The task is to find the thickness of a hydrogen-capped film with (110) faces at which SiC (zinc blende) has an ionisation energy of 5.24 eV, within 0.01 eV, using PBE calculations in GPAW. These values rest on structures that had already been relaxed with a different method, PBEsol. Here the choice is restricted: a run can be set up at 4.6, 6.2, 7.7 and 9.2 Å, but nowhere else.

To begin with, a calculation at 6.2 Å yields 5.17 eV. This lies below the target. A second run at 9.2 Å is needed to find the direction, and it gives 5.11 eV. Moving that way only made things worse. On the other side, at 4.6 Å, the value is 5.25 eV. That meets the target within the tolerance, so no further runs are needed.